Among 12 crystals that contain antimony, the aim is a volume per atom of 21.59 Å³ within 0.30 Å³. Candidates are calculated one after another with r2SCAN+D3(BJ) in VASP.

The following table lists the known mean atomic mass of every candidate.

```
candidate    structure  mean atomic mass (u)
Ga2In2Sb3As         Pm                 101.2
Ga6InSb7          Imm2                  99.0
Sb4Se3S3        Pmn2_1                  82.0
Mg2SbS2       P6_3/mmc                  46.9
BiSb3Te3Se3         Cm                 119.4
Sc2BiSbTe6          Pm                 118.6
AlGa3Sb4         P-4m2                  90.4
AlIn4Sb2As3        R3m                  95.5
Al3InSb2As2       Amm2                  73.6
Ba2AuSbS4         Pmmm                  90.2
AlB4Sb2N3           Cm                  35.6
SbAs3Te4Se2         Pm                 101.5
```

Earlier results for crystals that contain antimony show that those with a higher mean atomic mass mostly also have a larger volume per atom. This guides the choice of candidates.

Starting with AlIn4Sb2As3, the calculation gives 29.54 Å³. The next candidate, AlB4Sb2N3, has a lower mean atomic mass (35.6 u), as the last result was too high. It gives 14.97 Å³. Since the result is too low, the next candidate has a higher mean atomic mass. Al3InSb2As2, with 73.6 u, gives 27.00 Å³. From a linear estimate through the last two results, the target lies near a mean atomic mass of 56.5 u. The closest remaining candidate is Mg2SbS2, at 46.9 u, which gives 23.94 Å³. After four runs, the search ends without a match. The results and the guiding rule place the mean atomic mass of the wanted crystal between 35.6 u and 46.9 u, but no candidate not yet tried lies in that interval. Closest result: Mg2SbS2, with 23.94 Å³.